Searching crystals that contain antimony for a given effective hole mass

Which of 9 crystals that contain antimony has an effective hole mass of 0.205 mₑ, within 0.030 mₑ? The effective hole mass is calculated with mBJ in VASP 6.6.1, one candidate at a time. All calculations used structures previously relaxed with r2SCAN. Earlier calculations give the following values of minimum direct gap for the candidates.

| candidate | minimum direct gap (eV) |
|---|---|
| Li2BiSbO4 (Pmma) | 1.206 |
| Na3SbSeS3 (R3m) | 2.647 |
| Al2GaSb2As (Imm2) | 1.252 |
| K3Sb2Cl9 (P321) | 3.202 |
| Al8In2Sb5P5 (Cm) | 1.037 |
| Al2Ga2SbAs2P (Aem2) | 1.567 |
| InAlSb2 (R3m) | 0.998 |
| Sr6BiSbN2 (Fm-3m) | 0.849 |
| AgHgSbS3 (Cc) | 1.832 |

For crystals that contain antimony, earlier results indicate that a larger minimum direct gap mostly goes with a larger effective hole mass. The search uses this relation. The search begins with Al2Ga2SbAs2P, and the result is 0.255 mₑ. The value is too high. Moving to a smaller minimum direct gap, we calculate Al2GaSb2As, whose minimum direct gap is 1.252 eV, and obtain 0.206 mₑ. Its result lies within the tolerance, so this is the crystal that was looked for.